Target: a density of states near the Fermi level of 0.90 states/eV per atom, within 0.03 states/eV per atom, among 13 crystals that contain tantalum. Each candidate is calculated separately with PBEsol in FLEUR. All structures come from an earlier relaxation with r2SCAN.

The candidates, with their mean atomic mass, which is known already:

| candidate | structure | mean atomic mass (u) |
|---|---|---|
| TaAg | P4/nmm | 144.4 |
| TaNbN2 | Pmm2 | 75.5 |
| Ta3Pd | Pm-3n | 162.3 |
| TaWMoP3 | Amm2 | 92.3 |
| Ta2SiGe | Cmmm | 115.7 |
| Ta3Pt | Pm-3n | 184.5 |
| TaAl2W3Mo2 | C2 | 122.3 |
| TaSiGe | Fdd2 | 93.9 |
| HfTa2MoC4 | Pmm2 | 85.5 |
| BaTa2PbO6 | P4/mmm | 80.2 |
| Ta3Cu2 | I4/mmm | 134.0 |
| TaC | rock salt | 96.5 |
| HfTa3C4 | Pmmm | 96.2 |

For crystals that contain tantalum, previous results show the density of states near the Fermi level is mostly higher where the mean atomic mass is higher. We use this to pick the next candidate. Candidate 1 is HfTa3C4, with a density of states near the Fermi level of 0.32 states/eV per atom. That's too low, so next is a crystal with a higher mean atomic mass: TaAg, at 144.4 u. It gives 0.82 states/eV per atom. A linear estimate from the two most recent results suggests a mean atomic mass of approximately 152.1 u. The nearest remaining candidate is Ta3Pd, with 162.3 u, which yields 1.08 states/eV per atom. Nothing found after three runs. The goal was 0.90 states/eV per atom, and the results point to a mean atomic mass somewhere between 144.4 u and 162.3 u. No candidate left to try sits in that range. The nearest value came from TaAg, with 0.82 states/eV per atom.